Finding the biaxial strain in the (0001) plane that gives TaSiC2 (P3m1) a target volume per atom

The goal is the biaxial strain in the (0001) plane that brings the volume per atom of TaSiC2 (P3m1) to 12.14 Å³, within 0.04 Å³. We calculate with PET-OMat-S in UPET. For this question, the data set offers runs at -2.4, -1.2, 0, +1.2 and +2.4 % and nowhere else.

The first run, at 0 %, gives 12.38 Å³. The current value is too high, and stretching a crystal usually gives it more volume. The search therefore continues with -1.2 %, where it finds 12.16 Å³. That matches the target of 12.14 Å³ within the tolerance, and the search ends after two runs.